Among 10 crystals of space group F-43m, we look for a volume per atom of 5.29 Å³, within 0.80 Å³. Calculations with PBEsol in VASP handle one candidate at a time.

The mean atomic mass of each candidate is known in advance, as the table shows:

```
candidate  mean atomic mass (u)
H4NF                        6.2
KBaLiZnF6                  36.3
NaInH4                     23.6
PtGe15                     80.3
VZn7Te8                    95.6
LaYMg4                     54.2
KCaHfSbO6                  47.5
Zn7CdTe8                   99.4
In8SbAs7                   97.8
LaYAl4                     56.0
```

In earlier results for crystals of space group F-43m, those with a higher mean atomic mass mostly had a larger volume per atom. This rule shapes which candidate comes next.

1. The first calculation is for VZn7Te8. It yields 28.22 Å³.
2. The result is too high. The next pick is NaInH4, with a lower mean atomic mass of 23.6 u. It returns 9.73 Å³.
3. By a linear estimate, the target sits at a mean atomic mass of about 6.3 u. The best match left is H4NF, whose mean atomic mass is 6.2 u. The calculation gives 5.27 Å³.

It lies within the tolerance, so this is the crystal that was sought. The search took three runs.